For MoSeS (single layer), at which biaxial strain in its plane does the minimum direct gap come to 1.557 eV within 0.020 eV? This is settled by PBEsol calculations in GPAW 26.7.0. Only 0, +1.2, +2.4 and +4.8 % are on offer as run settings.

A first calculation at 0 % comes out at 1.676 eV. As the opening run used the end-most setting and the result was too high, the search can only go one way from here. +1.2 % gave 1.544 eV. This meets the target of 1.557 eV to within the tolerance, and the search ends. Between the runs, an interpolation puts the exact value of 1.557 eV at about +1.08 %.